**Finding a crystal with a given electron affinity among films that contain oxygen**

Among 14 films that contain oxygen, we looked for an electron affinity of 4.28 eV, within 0.20 eV. The electron affinity was computed with PBE in GPAW for one candidate at a time. The structures used here had been relaxed with PBEsol. Earlier calculations give the band gap of every candidate. These values are listed below.

| candidate | crystal structure | film | band gap (eV) |
|---|---|---|---|
| Li2CO3(001) | C2/c | 11.2 Å | 5.0 |
| ZrO2(110) | I4_1/amd | 7.1 Å | 3.3 |
| BaO(001) | rock salt | 8.4 Å | 2.0 |
| GeSnO4(001) | P-42_1m | 6.1 Å | 1.4 |
| TiO2(11-20) | P6_222 | 9.5 Å | 2.9 |
| LiAlO2(11-20) | R-3m | 4.2 Å | 2.5 |
| ZrHfO4(010) | Pmmn | 3.6 Å | 3.7 |
| NbNO(100) | I4_1md | 5.9 Å | 1.3 |
| TiSnO4(010) | Cmmm | 13.3 Å | 1.9 |
| LaTaSi2O8(100) | I-4m2 | 6.9 Å | 3.2 |
| Y2Si3N4O3(100) | P-42_1m | 7.6 Å | 1.4 |
| Ta2O5(100) | Pmmn | 7.7 Å | 2.4 |
| BAsO4(100) | I-4 | 4.5 Å | 2.8 |
| ZnO(001) | rock salt | 10.7 Å | 0.8 |

The choice of candidates followed a trend from earlier results for films that contain oxygen. In these, the electron affinity mostly falls as the band gap rises.

We began with ZrHfO4(010), which gives 2.41 eV. The result falls short of the target. Ta2O5(100), with its smaller band gap of 2.4 eV, gives 4.03 eV. The linear estimate for the band gap is 2.2 eV. Among those left, BaO(001) is closest, at 2.0 eV. Its value is 1.12 eV. The result for BaO(001) moved away from the target, against the rule of thumb. The band gap is not all that counts. To raise the result, we chose ZnO(001), whose band gap is smaller (0.8 eV). This gives 4.25 eV. It is therefore the crystal we were looking for. The search took four runs.